### Finding a target density of states near the Fermi level within crystals that contain niobium

The search covers 12 crystals that contain niobium. Goal: a density of states near the Fermi level of 0.31 states/eV per atom, within 0.04 states/eV per atom. Each candidate is run separately with PBE+SOC in FLEUR. The crystal structures were relaxed beforehand with PBEsol.

Known in advance, the mean atomic mass of each candidate is listed below:

| candidate | mean atomic mass (u) |
|---|---|
| TaNb2C3 (P-3m1) | 67.13 |
| NbC (rock salt) | 52.46 |
| NbW2 (I4/mmm) | 153.53 |
| HfNbC2 (R-3m) | 73.85 |
| NbRe2 (I4/mmm) | 155.11 |
| TaNbC2 (P-3m1) | 74.47 |
| NbMo2 (I4/mmm) | 94.94 |
| Nb3W (P2/m) | 115.64 |
| NbAl3 (I4/mmm) | 43.46 |
| NbN (WC type) | 53.46 |
| NbPtSi2 (Pmmm) | 86.04 |
| TaNb3 (P4/mmm) | 114.92 |

Earlier results for crystals that contain niobium show that a higher mean atomic mass mostly goes with a higher density of states near the Fermi level. This guides the choice.

First up: NbN. Result: 0.12 states/eV per atom. To bring the value up, the next candidate has a higher mean atomic mass: TaNbC2 (74.47 u). It returns 0.44 states/eV per atom. Linear estimate from the last two results: a mean atomic mass near 65.93 u. Of the remaining candidates, TaNb2C3, at 67.13 u, comes nearest. Result: 0.32 states/eV per atom. With this result, the crystal sought is identified.